Here we search 12 crystals of space group C2/m for a band gap of 1.7 eV, allowing 0.1 eV either way. Every calculation is an r2SCAN+D3(BJ) run in GPAW, made for one candidate before moving on. The table lists the candidates together with their mean atomic masses, which are already known.

| candidate | mean atomic mass (u) |
|---|---|
| W2TeSe3 | 122 |
| TiPt3Se8 | 105 |
| CuBr2 | 74 |
| InS | 73 |
| Sb2Se3 | 96 |
| Ga3Te2Se | 91 |
| AsPTe3 | 98 |
| Sb2Te3 | 125 |
| MnH4Cl2O2 | 18 |
| Sb2S3 | 68 |
| NbTe2 | 116 |
| NbS2Cl2 | 46 |

We are guided by earlier results for crystals of space group C2/m: within this group, a higher mean atomic mass mostly goes with a smaller band gap.

We begin with NbTe2, and its band gap is found to be 0.0 eV. The target has not been reached, and so the next choice is NbS2Cl2, with a lower mean atomic mass (46 u). This gives 1.7 eV. This is the crystal we were looking for, so the search ends here.